This section searches 10 sulfur vacancies in crystals that contain sulfur for a defect formation energy of 3.490 eV within 0.090 eV, calculating one candidate at a time with PBE+D3(BJ) in VASP 6.6.1. Earlier calculations provide the maximum shift of a host atom for all candidates. These values are collected below.

| candidate | crystal structure | defect | max. shift of a host atom (Å) |
|---|---|---|---|
| WMoSe2S2 | P-6m2 | S vacancy, cell of 23 atoms | 0.0 |
| Zr2Hf3S10 | P-3m1 | S vacancy (site 2 of 5), cell of 44 atoms | 0.3 |
| TiSnSeS3 | Pm | S vacancy (site 1 of 3), cell of 23 atoms | 0.4 |
| TiSnTe2S2 | P3m1 | S vacancy (next to 3 Ti), cell of 23 atoms | 0.3 |
| PtSnS4 | P2/m | S vacancy (next to 2 Pt and 1 Sn), cell of 23 atoms | 0.2 |
| W4SeS7 | Pm | S vacancy (site 1 of 7), cell of 23 atoms | 0.0 |
| Ga2In2Se3S | P3m1 | S vacancy, cell of 31 atoms | 0.1 |
| Nb2W2Se3S5 | P3m1 | S vacancy (site 5 of 5), cell of 35 atoms | 0.1 |
| HfSeS | P3m1 | S vacancy (site 2 of 3), cell of 35 atoms | 0.1 |
| GeSnSe3S | P3m1 | S vacancy, cell of 23 atoms | 0.7 |

Within sulfur vacancies in crystals that contain sulfur, those with a larger maximum shift of a host atom have in earlier results mostly shown a lower defect formation energy. The next candidate is chosen with this in mind.

The S vacancy in TiSnSeS3 is calculated first and gives 0.940 eV. The result falls short of the target. The next candidate is therefore the S vacancy in W4SeS7, whose maximum shift of a host atom is smaller at 0.0 Å. Its result is 3.532 eV. Since this crystal matches the target of 3.490 eV, the search concludes with it.